Which of 14 films with (11-20) faces has a surface energy of 1.15 J/m², within 0.06 J/m²? The surface energy is calculated for one candidate at a time with r2SCAN in VASP.

The table below lists the mean nearest-neighbour distance of the candidates, as obtained in earlier calculations.

| candidate | crystal structure | film | mean nearest-neighbour distance (Å) |
|---|---|---|---|
| ZnHg4Te5(11-20) | R3m | 4.5 Å | 2.71 |
| LaCuO2(11-20) | R-3m | 9.6 Å | 1.93 |
| MgTe(11-20) | wurtzite | 13.8 Å | 2.76 |
| SrAlSi(11-20) | P-6m2 | 10.6 Å | 2.75 |
| AgRu(11-20) | R-3m | 6.8 Å | 2.59 |
| LuB2(11-20) | P6/mmm | 11.3 Å | 2.04 |
| PbS(11-20) | P6_3mc | 6.2 Å | 2.61 |
| CoPtO2(11-20) | R-3m | 4.2 Å | 1.88 |
| AlP(11-20) | NiAs type | 5.4 Å | 2.38 |
| CdTe(11-20) | wurtzite | 13.8 Å | 2.80 |
| Cs2O(11-20) | R-3m | 14.4 Å | 2.75 |
| Ga2In3As5(11-20) | R3m | 6.3 Å | 2.52 |
| MgO(11-20) | wurtzite | 8.3 Å | 1.93 |
| Al2GaSb3(11-20) | P3m1 | 8.7 Å | 2.65 |

Earlier results for films with (11-20) faces show a tendency for the surface energy to be lower when the mean nearest-neighbour distance is larger. This is used to guide the selection.

The search begins with CdTe(11-20). Its surface energy is 0.24 J/m².

The result lies below the target. Moving to a smaller mean nearest-neighbour distance, we calculate AlP(11-20) (mean nearest-neighbour distance 2.38 Å) and find 1.13 J/m².

This value agrees with the target of 1.15 J/m² within the tolerance, so this crystal is the one looked for.